Setting the mean nearest-neighbour distance of Co11Rh (Pmm2) by adjusting the pressure

This page records a search for the pressure at which the mean nearest-neighbour distance of Co11Rh (Pmm2) comes to 2.411 Å, with a tolerance of 0.005 Å. All runs use PET-OMat-S in UPET 0.3.1. We can run calculations at 0, 5, 10, 15 and 20 GPa and at no other settings.

Starting at 15 GPa, the result is 2.375 Å. The current value is too low. It is known that pressure usually brings the atoms closer together, so 10 GPa is the sensible next step. The run at 10 GPa gives 2.387 Å.

The linear estimate based on the last two results is about 0.0 GPa, so the next run is at 0 GPa, the nearest available setting. It gives 2.461 Å. From a straight line through the last two runs, the target should lie near 6.8 GPa. A run at 5 GPa, the nearest setting on offer, gives 2.414 Å. The result lies within the tolerance, which ends the search after four runs.